Screening crystals of space group R-3m that contain platinum for a target mean nearest-neighbour distance

There are 9 crystals of space group R-3m that contain platinum to choose from. The aim is a mean nearest-neighbour distance of 2.79 Å, within 0.01 Å. Candidates are calculated one after the other with PET-OMAD-S in UPET. For every candidate, the mean atomic mass is known beforehand. The following table gives it.

| candidate | mean atomic mass (u) |
|---|---|
| Cu2AgPt | 107.51 |
| KPt2S3 | 87.57 |
| Au5Pt3 | 196.26 |
| NaPt4Sb2 | 149.55 |
| CuPt | 129.31 |
| AuPt | 196.03 |
| LiPt2S3 | 82.21 |
| Al4CuPt | 61.09 |
| NaPt2S3 | 84.89 |

Among crystals of space group R-3m that contain platinum, a higher mean atomic mass mostly goes with a larger mean nearest-neighbour distance. Earlier results show this. We use it to choose the next candidate.

1. The first candidate is NaPt4Sb2. Its mean nearest-neighbour distance comes out at 2.70 Å.
2. The value lies below the target. So the next candidate should have a higher mean atomic mass. We take AuPt, whose mean atomic mass is 196.03 u. The result is 2.79 Å.

The result lies within the tolerance. So this is the crystal sought.